I sought the share of Sb replaced by As at which the mean nearest-neighbour distance of AlGa4Sb5 (Imm2) comes to 2.5120 Å with a tolerance of 0.0080 Å, running PBE calculations in GPAW 26.7.0 at several settings. Calculations are available only at the following settings: 0, 40, 60, 80 and 100 %.

A first calculation at 0 % yields 2.6879 Å. I began at one end of the range of settings, and the result there was too high. All remaining candidates lie on the opposite side, so the second run uses 60 %. It gives 2.5344 Å. The direction was right, the distance too small. Going on to 80 %, I find 2.5112 Å. The result falls within the tolerance, and three runs were enough to reach it. If I interpolate between the runs, the value 2.5120 Å itself corresponds to about 79.3 %.